The change in volume per atom of Al3Cu3Ir2 (P-6m2) is to be brought to -1.37 %, within 0.20 %, by choosing the pressure. Each run is a PBE calculation in VASP. The runs are restricted to 2, 4, 6 and 8 GPa, and no other settings are available.

At 4 GPa the result is -2.44 %.

Too low, but the direction cannot be judged from one point. A second run at 2 GPa gives -1.26 %.

That lies within the tolerance, and the search is complete after two runs.

By interpolation, the setting for exactly -1.37 % is about 2.19 GPa.